### Finding the right pressure for a target Fermi velocity of InPd (CsCl type)

For InPd (CsCl type), which pressure brings the Fermi velocity to 10.46 ×10⁵ m/s, give or take 0.04 ×10⁵ m/s? We find out by running PBEsol in PySCF. In this set of calculations, runs are possible at 0, 3, 6 and 9 GPa and nowhere in between.

The first run, at 0 GPa, gives 10.15 ×10⁵ m/s. We started at the edge of the range and landed too low. From here the search can only go one way, so we try 3 GPa. This gives 10.48 ×10⁵ m/s.

With 10.48 ×10⁵ m/s at 3 GPa, we have reached the target of 10.46 ×10⁵ m/s after two runs. Between the runs, interpolation suggests 10.46 ×10⁵ m/s is reached precisely at about 2.82 GPa.